### Reaching a target product of resistivity and mean free path in Ba2N (R-3m) by varying the pressure

At which pressure does the product of resistivity and mean free path of Ba2N (R-3m) come to 32.052 ×10⁻¹⁶ Ω m², within 0.300 ×10⁻¹⁶ Ω m²? This is determined here by calculations with PBE, carried out in VASP. Only the settings 0, 0.5, 1 and 2 GPa were available for the runs.

The first run, at 2 GPa, gives 28.649 ×10⁻¹⁶ Ω m². The opening run sat at one end of the available settings, and the value it produced was too low. The remaining candidates all lie on one side, so 1 GPa comes next. Its result is 31.358 ×10⁻¹⁶ Ω m². The last step brought the value closer but not far enough, so 0.5 GPa is tried next, with a result of 32.963 ×10⁻¹⁶ Ω m². Both neighbouring settings, 0.5 GPa and 1 GPa, miss the tolerance, although the target of 32.052 ×10⁻¹⁶ Ω m² lies between their results. The search therefore reports 1 GPa as the closest, with 31.358 ×10⁻¹⁶ Ω m². Interpolating linearly between the two results gives an estimate of about 0.78 GPa.